### Mean nearest-neighbour distance across crystals that contain lead: progress toward a match

Which of 11 crystals that contain lead has a mean nearest-neighbour distance of 2.700 Å, within 0.040 Å? To answer this, we calculated the mean nearest-neighbour distance of the candidates one at a time, with PBEsol in GPAW. The following table lists the candidates together with their mean atomic mass, known in advance.

```
candidate                  mean atomic mass (u)
Zr2TiPb3O9 (P3m1)                            66
ZrSiGePbO8 (P2)                              44
Pd3Pb2Se2 (R-3m)                            127
BaSrPb2O6 (P4/mmm)                           74
CsNaPb2Cl6 (P4/mmm)                          78
Cs3SnPb2Br9 (P-3m1)                         110
NbPbO3 (cubic perovskite)                    70
PbSb (P4/mmm)                               164
Li4SiPbP4 (Amm2)                             39
BaRu2PbO6 (P4/nbm)                           64
GePbSeS (Pmn2_1)                             98
```

Earlier results for crystals that contain lead show that those with a higher mean atomic mass mostly also have a larger mean nearest-neighbour distance, and this was used to guide the choice of candidates.

For Cs3SnPb2Br9, the first candidate, the mean nearest-neighbour distance turned out to be 3.144 Å.

That was higher than wanted, so the search continued with BaSrPb2O6, which has a lower mean atomic mass at 74 u. Its result was 2.293 Å.

From a linear estimate based on the last two results we expected the target near a mean atomic mass of 91 u, so we took GePbSeS, the closest remaining candidate at 98 u, and obtained 2.687 Å.

The search therefore stopped with this crystal as the one being looked for.